### Point defects in crystals that contain beryllium: search for a crystal with the required substitution energy

Which of 12 point defects in crystals that contain beryllium has a substitution energy of 1.1 eV, within 0.2 eV? Candidates were calculated one at a time using PET-OMat-S in UPET. Previously calculated distances to the site's neighbours of the candidates are listed below.

| candidate | crystal structure | defect | mean distance to neighbours (Å) |
|---|---|---|---|
| MnBe2Co | Heusler | Ni-doped, cell of 32 atoms | 2.298 |
| Be3Te2S | Cc | B-doped, cell of 36 atoms | 1.994 |
| BeF2 | P6_222 | Au-doped, cell of 27 atoms | 2.146 |
| BeCdSn2P4 | I-4 | Sb-doped, cell of 32 atoms | 2.540 |
| ZrBeSi | P6_3/mmc | In-doped, cell of 24 atoms | 2.288 |
| Zn2BeCd3S6 | P3m1 | Al-doped, cell of 36 atoms | 2.286 |
| Zn6Be2TeSeS6 | Pm | P-doped, cell of 32 atoms | 2.280 |
| LiBeAs | P4/nmm | Sn-doped, cell of 24 atoms | 2.527 |
| BeTe | zinc blende | Cl-doped, cell of 54 atoms | 2.568 |
| ZnBeO2 | P3m1 | B-doped, cell of 36 atoms | 1.548 |
| La3BePS4 | P-43m | Ag-doped, cell of 36 atoms | 2.425 |
| Be2Al3GaO8 | Pm | Ge-doped, cell of 42 atoms | 1.789 |

Previous results for point defects in crystals that contain beryllium had shown that a larger distance to the site's neighbours was mostly accompanied by a lower substitution energy, and the next pick was based on this.

A first calculation for B-doped Be3Te2S returned 2.7 eV.

Since the value exceeded the target, P-doped Zn6Be2TeSeS6 was chosen for its larger distance to the site's neighbours of 2.280 Å. The result was 1.7 eV.

By linear estimate, the target corresponded to a distance to the site's neighbours of about 2.452 Å. Ag-doped La3BePS4 was the closest remaining match at 2.425 Å and gave 2.3 eV.

The rule of thumb failed for Ag-doped La3BePS4, whose result moved further from the target. The distance to the site's neighbours was clearly not the only influence, and the search proceeded. With the result too high, the search moved to a larger distance to the site's neighbours: Sb-doped BeCdSn2P4 (2.540 Å), which gave 1.0 eV.

The result met the target of 1.1 eV within the tolerance, so this was the crystal being sought.